### Finding a crystal with a set mean nearest-neighbour distance among crystals of space group R-3m

I have 12 crystals of space group R-3m to choose from, and I want one with a mean nearest-neighbour distance of 3.1019 Å within 0.0200 Å. I compute the mean nearest-neighbour distance for one candidate at a time, with SevenNet-l3i5 in SevenNet.

The candidates are listed below with their known values of mean atomic mass.

```
candidate   mean atomic mass (u)
MnCdO2                     49.84
Mg2ScGa3O8                 30.77
Hf2V3N5                    57.98
NiO                        37.35
TiSnN2                     48.65
AlInFe2Co4                 61.15
Hf4TiN5                    83.19
Y2Hf2InN5                  71.96
Sn2TeSe                   111.00
Al2CS                      24.51
KBiF4                      54.01
Co6HgSn                    84.11
```

Among crystals of space group R-3m, earlier results show that a higher mean atomic mass mostly goes with a larger mean nearest-neighbour distance. I let this guide which candidate to try.

Starting with NiO, I get 2.1117 Å for the mean nearest-neighbour distance.

Since the result is too low, I moved to Sn2TeSe, whose mean atomic mass is higher at 111.00 u. The result is 3.0969 Å.

This crystal meets the target of 3.1019 Å, and I stopped the search here.